Looking among crystals of space group Immm that contain oxygen for one with a given bulk modulus

Here the task is to pick, out of 10 crystals of space group Immm that contain oxygen, one whose bulk modulus is 236.6 GPa, within 5.0 GPa. Each candidate is run separately with PBEsol in the unnamed plane-wave code. For each candidate, the mean nearest-neighbour distance is available from earlier calculations:

```
candidate    mean nearest-neighbour distance (Å)
Li2NiO2                                   1.8956
Sr2CuO3                                   2.1162
Hf2GeSnO8                                 1.9740
La2TaN3O                                  2.1342
Y2TaP3O                                   2.3858
Sr3Fe2O5                                  2.0884
Hf3TiO8                                   2.0098
SrCa2O3                                   2.3158
Si3GeSn4O16                               1.8505
SiGeSn6O16                                1.9403
```

Going by earlier results for crystals of space group Immm that contain oxygen, those with a larger mean nearest-neighbour distance mostly have a lower bulk modulus. This guides which one to try.

1. Starting with Li2NiO2, the result is 105.6 GPa.
2. With the last result too low, Si3GeSn4O16 follows (mean nearest-neighbour distance 1.8505 Å, which is smaller), and it gives 233.2 GPa.

This crystal matches 236.6 GPa within tolerance, which ends the search.